I looked for the share of Zn replaced by Mg that brings the lattice parameter a of ZnO (rock salt) to 4.291 Å, within 0.003 Å, using PBE in GPAW and trying one setting after another. I should add that I can only run the calculations at 0, 25, 50 and 75 % and at nothing in between.

At 0 %, the first calculation came out at 4.326 Å. Because the run at the end of the range already gave too high a value, the remaining candidates all lay on one side of it. Of those, 50 % was next, and it gave 4.293 Å. Since this lies within the tolerance, the search was complete after two runs.